We looked for the thickness of a hydrogen-capped film with (110) faces at which the electron affinity of SiGe (zinc blende) comes to 3.63 eV, allowing a tolerance of 0.04 eV. Each run used PBE in VASP. Bear in mind that we can only look at 4, 9.9, 15.9 and 21.8 Å, since those are the settings for which runs can be done here.

The search begins at 9.9 Å, which gives 3.43 eV.

The value is below the target. With only one point the direction is not yet known, so we tried 21.8 Å next and got 3.64 eV. That is close enough to the target of 3.63 eV, and the search ends.